In this part we want to find the share of In replaced by Al at which the volume per atom of InP (zinc blende) reaches 20.38 Å³, within 0.20 Å³. To answer this we ran calculations with PBEsol in VASP. Only the settings 0, 25, 50, 75 and 100 % were possible for the runs.

The run at 50 % comes out at 22.75 Å³. The result is too high. With only one point the direction is unclear, so we checked 75 % as well: 21.57 Å³. The direction was right but the step too short. At 100 %, further along, the result is 20.47 Å³. This meets the target of 20.38 Å³ within the tolerance, which ends the search.

Here are all of the runs from this section, listed in the order they were carried out.

```
share replaced (%)  volume per atom (Å³)
50                                 22.75
75                                 21.57
100                                20.47
```